The aim is to find which of 10 crystals that contain lanthanum has a band gap of 2.525 eV, within 0.100 eV. The band gap is calculated for one candidate at a time, with PBE in VASP.

For each candidate, the formation energy is available from earlier calculations. The table that follows gives these values.

```
candidate    structure  formation energy (eV/atom)
LaHfNO2           Pmma                     −2.7501
La2YAlO6         P-6m2                     −3.3029
LaYNi2S6        P4/mmm                     −0.9296
LaCuO2            R-3m                     −2.3504
LaRh2As2        P4/nmm                     −0.9690
La2TaPO8            Cm                     −2.8733
RbLaZr2O6         Amm2                     −3.2003
LaAlNi           P-62m                     −0.5219
La3Ga2TlPb3         P3                     −0.4518
La2YTaO7          Cmmm                     −3.3336
```

Earlier results for crystals that contain lanthanum point to a relation between formation energy and band gap. A higher formation energy mostly comes with a smaller band gap. The search is guided by this relation.

1. The first candidate is RbLaZr2O6. Its band gap comes out as 3.195 eV.
2. The result is above the target. The next candidate, LaHfNO2, has a higher formation energy of −2.7501 eV/atom and gives 1.381 eV.
3. Line through the last two results: formation energy ≈ −3.0340 eV/atom. Nearest candidate left is La2TaPO8 at −2.8733 eV/atom. It gives 2.480 eV.

This value is within the tolerance. The search thus ends after three runs with this crystal.